For Ti2MoN3 (P-3m1), we vary the pressure and calculate the mean nearest-neighbour distance with MACE-MPA-0 in MACE 0.3.16 until it meets 2.0891 Å, within 0.0020 Å. We can run calculations only at 0, 5, 10 and 20 GPa.

We start at 0 GPa and obtain 2.1145 Å. The current result is too high, and pressure usually brings the atoms closer together. The next run therefore uses 10 GPa and yields 2.0895 Å. The result matches the target of 2.0891 Å within the tolerance, and the search stops after two runs.